Here, 9 crystals that contain oxygen are candidates. One of them should have an effective electron mass of 0.474 mₑ, within 0.020 mₑ. The candidates are calculated one by one with LDA, using SIESTA 5.4.2. Earlier work provides band gap for each candidate, as listed in the following table.

| candidate | structure | band gap (eV) |
|---|---|---|
| BaCdW2O8 | I-4 | 2.656 |
| Mg5HgO6 | P-6m2 | 0.387 |
| YAl3O6 | R3 | 5.221 |
| Ba4Zr3PbO12 | Im-3m | 2.328 |
| Ba3CaZr4O12 | P-42m | 3.399 |
| Sr2HfSnO6 | C2/m | 4.073 |
| Li2TaNbO6 | R-3 | 2.814 |
| ZnCdGeO4 | Imma | 0.630 |
| MgAgBO3 | P6_3/mmc | 0.696 |

Earlier results for crystals that contain oxygen show that those with a larger band gap mostly have a larger effective electron mass. This is used to guide the choice. The first candidate is Mg5HgO6. Its effective electron mass comes out as 0.253 mₑ. Too low a value is found. Next comes Ba4Zr3PbO12, whose band gap is larger, at 2.328 eV. The result is 0.364 mₑ. A straight line through the last two results puts the target at a band gap of about 4.252 eV. Of the crystals left, Sr2HfSnO6 comes nearest, with 4.073 eV. It gives 0.484 mₑ. A value of 0.484 mₑ is found for Sr2HfSnO6. This meets 0.474 mₑ. All together, three runs were needed.